Which of 8 films that contain mercury has an electron affinity of 4.754 eV? A deviation of up to 0.020 eV is accepted. The electron affinity is computed with PBEsol in Quantum ESPRESSO, for one crystal after another. The calculations start from structures that had already been relaxed with PBE. Earlier calculations give the band gap for every candidate. They are listed below.

| candidate | crystal structure | film | band gap (eV) |
|---|---|---|---|
| MgHgTeSe(11-20) | R3m | 13.5 Å | 0.945 |
| Hg2As3I(001) | C2/c | 4.2 Å | 1.236 |
| ZnHg2Te3(010) | Imm2 | 20.6 Å | 0.243 |
| ZnHg4S5(11-20) | R3m | 8.3 Å | 0.875 |
| CdHgTeSe(11-20) | R3m | 9.1 Å | 0.909 |
| HgSe(110) | zinc blende | 6.7 Å | 0.612 |
| HgTe(110) | zinc blende | 7.1 Å | 0.680 |
| CdHgS2(11-20) | R3m | 6.3 Å | 1.208 |

Among films that contain mercury, a larger band gap mostly goes with a smaller electron affinity. The search uses this to choose the next candidate.

The first calculation is for CdHgTeSe(11-20). The electron affinity is 4.437 eV. The value falls short of the target. A crystal with a smaller band gap is chosen next: HgSe(110), at 0.612 eV. It gives 4.764 eV. Its result matches the target of 4.754 eV within the tolerance. This crystal is the one sought.